Finding the biaxial strain in the (001) plane that gives Mn3Ni2AgP3 (Amm2) a desired net spin moment per atom

Using Quantum ESPRESSO with PBEsol, we looked for the biaxial strain in the (001) plane at which Mn3Ni2AgP3 (Amm2) attains a net spin moment per atom of 0.73 μB, accepting results within 0.01 μB. Runs are available at -1.6, -0.8, 0, +0.8 and +1.6 % and at no other settings.

Beginning at 0 %, we find 0.71 μB. The value lies below the target. With only one point we cannot tell the direction, so we tried -1.6 % next and obtained 0.66 μB.

From a straight line through the last pair of results, the target should be reached near +0.64 %. The nearest setting available to us is +0.8 %, and it yields 0.73 μB. This is within the tolerance of the target value, so the search ends here after three runs.